The question is which biaxial strain in the (001) plane brings the in-plane stress of Ta5NbN3 (Cm) to 2.8 GPa, with a tolerance of 0.6 GPa. It is answered with PET-MAD-S 1.6 calculations in UPET. Results can be obtained for -2, -1, +1 and +2 %, and for no setting in between or beyond.

The search begins at -1 %, which gives -2.8 GPa. So far the result is too low. It is known that more stretching needs more tensile stress. This points to +2 % as the next setting, and it gives 5.6 GPa. The last two runs define a straight line that meets the target at about +1.0 %. Running at the nearest available setting, +1 %, gives 2.8 GPa. The value falls inside the tolerance, which ends the search.